### Matching a desired ionisation energy within a set of films with (11-20) faces

The task is to find, among 11 films with (11-20) faces, a crystal whose ionisation energy is 8.246 eV, allowing a deviation of 0.100 eV. We calculate the candidates one after another with PBE0 in the unnamed code. These calculations start from crystal structures that had been relaxed with PBE.

The table below lists the band gap of each candidate, as known from earlier calculations.

<table>
<tr><th>candidate</th><th>crystal structure</th><th>film</th><th>band gap (eV)</th></tr>
<tr><td>MgTiO3(11-20)</td><td>R-3</td><td>10.2 Å</td><td>5.3</td></tr>
<tr><td>Sc2SeC(11-20)</td><td>R3m</td><td>7.6 Å</td><td>2.4</td></tr>
<tr><td>In4P3N(11-20)</td><td>R3m</td><td>10.2 Å</td><td>1.8</td></tr>
<tr><td>KYF4(11-20)</td><td>R-3m</td><td>8.1 Å</td><td>9.0</td></tr>
<tr><td>MgAlInO4(11-20)</td><td>R3m</td><td>6.6 Å</td><td>4.0</td></tr>
<tr><td>Ga5As2P3(11-20)</td><td>R3m</td><td>4.0 Å</td><td>3.1</td></tr>
<tr><td>Cd3Hg2SeS4(11-20)</td><td>R3m</td><td>8.5 Å</td><td>2.6</td></tr>
<tr><td>Zn2Cd2Te3Se(11-20)</td><td>R3m</td><td>11.1 Å</td><td>2.7</td></tr>
<tr><td>Si5Sn(11-20)</td><td>P3m1</td><td>6.0 Å, H-capped</td><td>2.8</td></tr>
<tr><td>Ga4SbAsP2(11-20)</td><td>R3m</td><td>10.2 Å</td><td>1.9</td></tr>
<tr><td>Ga2InAs2P(11-20)</td><td>P3m1</td><td>10.3 Å</td><td>2.2</td></tr>
</table>

To choose among the candidates, we can draw on earlier results for films with (11-20) faces. In these, crystals with a larger band gap mostly have a higher ionisation energy.

The first candidate is Ga2InAs2P(11-20), with a calculated ionisation energy of 5.750 eV. The result lies below the target. We therefore turn to MgAlInO4(11-20), which has a larger band gap of 4.0 eV, and obtain 7.218 eV. A straight line through the last two results places the target at a band gap of about 5.3 eV. Of the remaining candidates, MgTiO3(11-20) comes nearest, with 5.3 eV, and it gives 8.284 eV. Its value matches the target of 8.246 eV within the tolerance, so this crystal is the one we sought.